We looked for the biaxial strain in the (100) plane that brings the minimum direct gap of Si5GeN8 (Pm) to 4.463 eV (tolerance 0.010 eV), calculating with LDA in Quantum ESPRESSO. The settings open to us are limited to -2.25, -1.5, -0.75 and 0 %.

The first run, at 0 %, gives 4.217 eV. Starting from an extreme setting gave a value below the target. That leaves only the settings on one side, and -1.5 % comes next, at 4.402 eV.

A straight line through the last two runs reaches the target at about -1.99 %. The nearest available setting is -2.25 %, which gives 4.459 eV. That is within the tolerance of the target, so the search stops here.